## CrTe (NiAs type): adjusting the share of Te replaced by I to match a given lattice parameter a

The task: find the share of Te replaced by I at which CrTe (NiAs type) has a lattice parameter a of 4.0778 Å, give or take 0.0020 Å. Each trial is a PBEsol calculation run in VASP. For this exercise, a calculation can be done at 0, 5.56, 8.33 and 16.67 %, but not in between or beyond these values.

Our first try is at 8.33 %, and it comes out at 4.0584 Å.

Too low so far. To see which way the value moves, we make a second run at 5.56 %, which gives 4.0536 Å.

The last two runs define a straight line that meets the target at around 19.5 %. At 16.67 %, the closest setting, we get 4.0792 Å.

We are within the tolerance now, and the search stops.